Matching of a target density within a set of crystals that contain cadmium

Which of 12 crystals that contain cadmium has a density of 4.8 g/cm³, to within 0.1 g/cm³, is determined by calculating one candidate after another with PBEsol in Quantum ESPRESSO.

For all candidates, the mean atomic mass is available beforehand. The values are listed below.

\begin{tabular}{lrr}
\hline
candidate & structure & mean atomic mass (u) \\
\hline
Cd2TeS & P3m1 & 96.12 \\
BaSrCdP2 & Cmc2\_1 & 79.86 \\
Cd3HgSe4 & P-43m & 106.71 \\
CdPbTeSe & R3m & 131.55 \\
MgCd2O3 & Cm & 49.52 \\
Cd4HgTe5 & Imm2 & 128.82 \\
CdZnS2 & I-42d & 60.48 \\
BeCd2SeS2 & Imm2 & 62.82 \\
HfCdO3 & R3c & 67.78 \\
Cd6Te5Se & P-3m1 & 115.95 \\
MgCd3Te4 & Cmmm & 108.99 \\
Cd2TeS & P-4m2 & 96.12 \\
\hline
\end{tabular}

The choice of the next candidate was guided by earlier results for crystals that contain cadmium, according to which the density mostly rises with the mean atomic mass.

For CdZnS2, the first candidate, the density is calculated to be 4.6 g/cm³.

A crystal with a higher mean atomic mass is required because the result lies below the target. BeCd2SeS2, with a mean atomic mass of 62.82 u, is calculated next and gives 4.8 g/cm³.

This is within the tolerance of the target, 4.8 g/cm³, and this crystal is therefore identified as the one sought. The search ended after two runs.